**Searching crystals that contain sulfur for a target shear modulus**

Among 9 crystals that contain sulfur, we look for one with a shear modulus of 40.63 GPa within 1.00 GPa. PW91 calculations in SIESTA handle one candidate after the other. Earlier calculations give the volume per atom of each candidate, listed below.

```
candidate  structure  volume per atom (Å³)
YS         rock salt                 21.17
ZnCd2S3        I-4m2                 24.15
Hg2SeS           R3m                 28.88
CdHgS2          P3m1                 25.93
Cd2SeS          P3m1                 27.37
Cd3TeSeS        P3m1                 30.57
Mg3TeSeS        P3m1                 28.43
Cd2SeS        P4/mmm                 22.39
Mg2SeS           R3m                 25.45
```

For crystals that contain sulfur, earlier results link a larger volume per atom to a lower shear modulus in most cases, and the choice of the next candidate follows this trend.

1. Mg2SeS comes first and gives a shear modulus of 17.47 GPa.
2. To raise the value, the next candidate is YS, with a smaller volume per atom of 21.17 Å³. It gives 45.45 GPa.
3. A linear estimate from the last two results places the target near a volume per atom of 21.91 Å³. The closest remaining candidate is Cd2SeS (P4/mmm), at 22.39 Å³, which yields 33.73 GPa.

After three runs, the search stops with no crystal found. The results and the search rule place the volume per atom of the wanted crystal between 21.17 Å³ and 22.39 Å³. No untried candidate lies in this interval. The nearest value comes from YS, with 45.45 GPa.